Runs with PBE in ABINIT are used to pin down the biaxial strain in the (001) plane at which the volume per atom of YSc2InN4 (I-4m2) equals 12.583 Å³, to within 0.030 Å³. Only -1, 0, +1 and +2 % are on offer as run settings.

At 0 % the calculation returns 12.754 Å³. Current result too high. Physically, stretching a crystal usually gives it more volume. That points towards −1 %, which returns 12.591 Å³. That is near enough to 12.583 Å³. Search finished after two runs.